At which pressure does the lattice parameter c of TaNbIn2Se4 (P-6m2) reach 35.99 Å, within 0.05 Å? To answer this, calculations with MACE-MPA-0 in MACE 0.3.16 are run at several settings. Runs can be made at 0, 1.5, 3 and 4.5 GPa, but not at values in between or beyond these.

Starting at 3 GPa, we obtain 36.25 Å.

The result up to this point is too high. It is known that pressure usually shortens the lattice parameters, so the setting has to be shifted accordingly, and with 4.5 GPa the calculation gives 36.00 Å. Since this is within the tolerance, no further runs are needed, and the search ends after two runs.